## Adjusting the biaxial strain in the (001) plane to set the band gap of AlAg2BS4 (I-4)

Using LAK in VASP, we seek the biaxial strain in the (001) plane for which the band gap of AlAg2BS4 (I-4) comes to 2.991 eV, allowing a tolerance of 0.005 eV. The crystal structures used here had been relaxed beforehand with a different method, r2SCAN. Runs were possible at -1.5, -0.75, 0, +0.75 and +1.5 % and at no other settings, which limits the question to these points.

Starting at 0 %, the calculation returns 2.966 eV.

The value is too low. Because one run cannot indicate the direction, a second one at -0.75 % is needed, and it gives 2.990 eV. This meets the target of 2.991 eV within the tolerance, and the search stops.